Search for a given minimum direct gap among films with (010) faces

Among 10 films with (010) faces, one is sought whose minimum direct gap equals 1.6 eV, to within 0.1 eV. Candidates are calculated one after another with PBEsol, using the unnamed plane-wave code. Previous calculations have established the mean nearest-neighbour distance of each candidate, and these values are summarized in the table.

<table>
<tr><th>candidate</th><th>crystal structure</th><th>film</th><th>mean nearest-neighbour distance (Å)</th></tr>
<tr><td>LaTaO4(010)</td><td>P2/c</td><td>11.3 Å</td><td>1.980</td></tr>
<tr><td>TaGaO4(010)</td><td>P2/c</td><td>16.7 Å</td><td>1.909</td></tr>
<tr><td>HgP4(010)</td><td>P2_1/c</td><td>7.8 Å</td><td>2.268</td></tr>
<tr><td>In2Ag3BiO6(010)</td><td>C2/m</td><td>10.2 Å</td><td>2.078</td></tr>
<tr><td>BaZnF4(010)</td><td>Cmc2_1</td><td>14.6 Å</td><td>2.097</td></tr>
<tr><td>AlGa3As2P2(010)</td><td>Cm</td><td>5.9 Å</td><td>2.369</td></tr>
<tr><td>SrZnO2(010)</td><td>Pnma</td><td>8.3 Å</td><td>2.017</td></tr>
<tr><td>ZnCdHg4Se6(010)</td><td>Cm</td><td>19.2 Å</td><td>2.549</td></tr>
<tr><td>ZrO2(010)</td><td>Pca2_1</td><td>5.1 Å</td><td>2.006</td></tr>
<tr><td>SrCaCd4Sb4(010)</td><td>C2/m</td><td>7.0 Å</td><td>2.903</td></tr>
</table>

For films with (010) faces, the minimum direct gap has been found in most cases to decrease as the mean nearest-neighbour distance increases, which informs the selection of the next candidate.

The first candidate is ZrO2(010), and its minimum direct gap comes out at 3.4 eV. This result is too high, so a crystal with a larger mean nearest-neighbour distance is taken next: AlGa3As2P2(010), whose mean nearest-neighbour distance is 2.369 Å. It gives 0.4 eV. The last two results, taken along a straight line, suggest a mean nearest-neighbour distance near 2.224 Å. Among those not yet calculated, HgP4(010) comes closest at 2.268 Å. Its result is 0.5 eV. As the result is too low, In2Ag3BiO6(010) is chosen next, its mean nearest-neighbour distance of 2.078 Å being smaller. It produces 1.7 eV. Accordingly, this is the crystal sought, and no further candidates need to be examined.